Calculations with GLLB-SC in GPAW search 10 crystals of space group R-3m that contain carbon for a minimum direct gap of 1.513 eV, within 0.200 eV. One candidate is calculated at a time. The crystal structures had been relaxed with r2SCAN before these calculations. For all candidates, the mean atomic mass is known in advance. The values are as follows.

\begin{tabular}{lr}
\hline
candidate & mean atomic mass (u) \\
\hline
SrP2C & 40.39 \\
CaP2C & 28.51 \\
CaAs2C & 50.48 \\
BaCN2 & 44.34 \\
ZnCN2 & 26.35 \\
CdCN2 & 38.11 \\
SnCN2 & 39.68 \\
CaCN2 & 20.03 \\
MgCN2 & 16.08 \\
SrCN2 & 31.91 \\
\hline
\end{tabular}

In crystals of space group R-3m that contain carbon, the mean atomic mass and the minimum direct gap mostly move in opposite directions, as earlier results show. Those with a higher mean atomic mass thus tend to have a smaller minimum direct gap. This guided the search. The search starts with ZnCN2. The result is 4.807 eV. The result is above the target. So the next candidate has a higher mean atomic mass: SrP2C, at 40.39 u. It gives 1.864 eV. A straight line through the two latest results points to a mean atomic mass near 42.06 u. BaCN2 has a mean atomic mass of 44.34 u, the closest among those left. The result is 6.820 eV. The result for BaCN2 goes against the rule of thumb. It lies further from the target. Factors other than the mean atomic mass matter as well. The search goes on. As the value was too high, I moved to CaAs2C, whose mean atomic mass of 50.48 u is higher. It gave 1.334 eV. This crystal is therefore the one sought.